### A search over the strain along [1-100] under uniaxial stress for a target volume per atom of NaCoO2 (R-3m)

Using Quantum ESPRESSO at the PBEsol level, I search for the strain along [1-100] under uniaxial stress that brings the volume per atom of NaCoO2 (R-3m) to 9.280 Å³, with a tolerance of 0.006 Å³. Only the settings 0, +0.8, +1.6 and +2.4 % could be computed, so the answer has to be chosen from among them.

My first run, at 0 %, gives 9.246 Å³. At this point my result was too low. It is known that stretching a crystal usually gives it more volume, so the next setting I chose was +1.6 %, and it yielded 9.320 Å³. A straight line through the last two runs reaches the target at about +0.74 %. The nearest available setting is +0.8 %, which gives 9.283 Å³. The result agrees with 9.280 Å³ within the tolerance, which concluded the search. In total I made three runs.